The search concerns 15 single layers, of which one with an effective hole mass of 0.160 mₑ (within 0.020 mₑ) is wanted. Each effective hole mass is calculated separately with PBE+D3(BJ) in the unnamed plane-wave code. Earlier calculations give the following values of the minimum direct gap for the candidates.

```
candidate    minimum direct gap (eV)
InBiSe3                         1.51
In2TeSe                         1.16
WS2                             1.92
In4TeSe2S                       1.29
Zr3HfSe8                        0.39
ZrHf2TiS8                       0.63
NbReMoS6                        1.32
MoSe2                           1.56
Ga3TlGe4Te4                     0.42
GaTeCl                          2.44
ZrHf2Te2S4                      1.08
ZnSnSe2                         1.36
Zr2HfSe6                        1.19
PtSnS4                          1.75
SnS2                            1.83
```

The choice is guided by earlier results for single layers, in which those with a larger minimum direct gap mostly have a larger effective hole mass.

1. As the first candidate, WS2 is calculated, and its effective hole mass comes out as 0.417 mₑ.
2. Since the target has been exceeded, PtSnS4 is chosen for its smaller minimum direct gap of 1.75 eV, and it gives 0.476 mₑ.
3. Contrary to the rule of thumb, PtSnS4 gives a value further from the target, which shows that the minimum direct gap is not the only factor. The search goes on. Since the target has been exceeded, InBiSe3 is chosen for its smaller minimum direct gap of 1.51 eV, and it gives 0.442 mₑ.
4. The result exceeds the target, and a candidate with a smaller minimum direct gap is therefore chosen, namely In4TeSe2S (1.29 eV). It yields 0.251 mₑ.
5. Linear estimation from the last two results gives a minimum direct gap of about 1.19 eV. The nearest remaining candidate, Zr2HfSe6 (1.19 eV), is calculated and gives 0.173 mₑ.

The crystal sought is thus found after five runs.